The exercise asked at which share of Lu replaced by Y the mean nearest-neighbour distance of LuNiSb (half-Heusler) reached 2.6989 Å, within 0.0020 Å. Calculations with PBEsol in the unnamed plane-wave code were used to answer it. Calculations were limited to the settings 0, 25, 50, 75 and 100 %.

The search started with a run at 25 %, which gave 2.6787 Å. The value was too low. Since one run could not tell us the direction, we tried 50 % next and obtained 2.6909 Å. According to a straight line through the two latest points, the target lay near 66 %. A run at 75 %, as close to this as possible, gave 2.6980 Å. The result was close enough to 2.6989 Å, within the tolerance, and the search stopped here.